Which biaxial strain in the (001) plane gives ScInN2 (P-4m2) a density of 5.240 g/cm³, within 0.005 g/cm³, is determined here by calculations with PBEsol in Quantum ESPRESSO. Runs could be performed at -2, -1, 0, +1 and +2 % and at no other settings.

The first run, at 0 %, gives 5.284 g/cm³. Here the value was too high, and stretching a crystal usually lowers its density. The next setting chosen on that basis was +2 %, giving 5.242 g/cm³. That result is within the tolerance, and no further runs were needed.